# Search over strain along [11-20] under uniaxial stress for a chosen density of Ag2O (CdI2 type)

At what strain along [11-20] under uniaxial stress does the density of Ag2O (CdI2 type) come to 9.089 g/cm³ within 0.004 g/cm³? I determined this with PET-MAD-S 1.6 calculations in UPET. The available runs cover -2, -1, 0, +1 and +2 % and nothing in between.

The run at 0 % comes out at 9.067 g/cm³. At this point the value was too low, and it is known that stretching a crystal usually lowers its density. Following that, I tried -1 %, which gave 9.088 g/cm³. This lies close enough to the target of 9.089 g/cm³, and I stopped after two runs.